Search across crystals of four elements for a given elastic constant C13

The aim is to find, among 13 crystals of four elements, one with an elastic constant C13 of 94.71 GPa within 3.00 GPa. Candidates are calculated one by one using LDA in Quantum ESPRESSO 7.5. The candidates and their formation energy, as found in earlier calculations, are as follows.

```
candidate,formation energy (eV/atom)
ScAlCu2O4 (P-3m1),-2.45
ScInCu2O4 (P-3m1),-2.01
Cu2HgSiS4 (I-42m),-0.52
Al3GaIn2N6 (P3m1),-0.76
ZnCd2HgS4 (P-4m2),-0.60
YScInN3 (P3m1),-1.45
ZrGe2SnO6 (P4/mmm),-1.82
ScGaCu2O4 (P-3m1),-2.10
Cu2HgSiSe4 (I-42m),-0.27
Li5GaTeN2 (P4/mmm),-0.63
CrWMo2N4 (P-3m1),-0.79
KLi2BN2 (I4/mmm),-0.96
Y2Al3GaN6 (P3m1),-1.34
```

Earlier results for crystals of four elements show that those with a higher formation energy mostly have a lower elastic constant C13, and this guides the choice of the next candidate.

The search starts with CrWMo2N4. Its elastic constant C13 comes out at 236.91 GPa. Too high. The next choice is Cu2HgSiSe4, whose formation energy of −0.27 eV/atom is higher, and it yields 66.16 GPa. A linear estimate from the last two results suggests a formation energy of roughly −0.36 eV/atom. The nearest remaining candidate is Cu2HgSiS4, at −0.52 eV/atom, which yields 79.76 GPa. Linear estimate for the formation energy at the target: about −0.79 eV/atom. Nearest remaining candidate: Al3GaIn2N6, at −0.76 eV/atom, giving 94.70 GPa. With this result inside the tolerance, the crystal sought has been found.